# Adjusting the mean nearest-neighbour distance of ZnCdSnO4 (Pmma) by varying the biaxial strain in the (001) plane

The question here is which biaxial strain in the (001) plane gives ZnCdSnO4 (Pmma) a mean nearest-neighbour distance of 2.0648 Å, to within 0.0007 Å. Calculations with SevenNet-0, run in SevenNet, are used to answer it. The possible settings for a run are limited to -1.6, -0.8, 0, +0.8 and +1.6 %, so the answer has to be found among these values.

A first calculation at 0 % returns 2.0610 Å.

So far the result is too low. It is known that stretching a crystal usually moves its atoms apart. The search therefore continues with +0.8 %, and the calculation returns 2.0647 Å. The result lies close enough to the target of 2.0648 Å, and the search stops after two runs.